The aim here is to find the strain along [11-20] under uniaxial stress at which SiSnC2 (P6_3mc) has a uniaxial stress of -2.398 GPa, within 0.500 GPa. The calculations use PBEsol in VASP. We only have calculations at -1.5, -0.75, +0.75 and +1.5 %, so those are the settings to choose from.

We start at +0.75 %, which gives 2.217 GPa.

The value so far is too high. Since more stretching needs more tensile stress, the next setting to try is -0.75 %, which gives -2.314 GPa. This is close enough to the target of -2.398 GPa, and the search ends after two runs.